Among 10 films that contain oxygen, we look for one with an ionisation energy of 3.666 eV, to within 0.200 eV. Each candidate is calculated in turn with PBE, using ABINIT.

From earlier calculations we already know the band gap of every candidate. They are collected here.

```
candidate	crystal structure	film	band gap (eV)
HfSi2O6(001)	–	8 Å, Hf at the surface	1.01
SiGeO4(100)	Cmmm	9.2 Å	2.35
TiO2(10-11)	P3_121	3.9 Å	2.62
Al3GaO6(100)	–	12 Å, Ga at the surface	3.54
ZrO2(010)	P2_1/c	7.9 Å	2.04
LiNbO3(11-20)	R3c	10.4 Å	3.15
YBiO3(11-20)	P3m1	5.6 Å	2.38
Li2NbBiO6(11-20)	R-3	5.3 Å	1.04
In2O3(10-11)	R-3c	9.2 Å	0.88
BaSrO2(110)	P4/mmm	10.9 Å	1.93
```

In earlier results for films that contain oxygen, the band gap and the ionisation energy mostly rise together: a larger band gap tends to come with a higher ionisation energy. This informs which candidate we take. First we calculate YBiO3(11-20) and obtain 4.231 eV. We are above the target, so we move to a smaller band gap and take ZrO2(010) (2.04 eV). The result is 3.723 eV. So this is the crystal in question, and no further candidates need to be checked.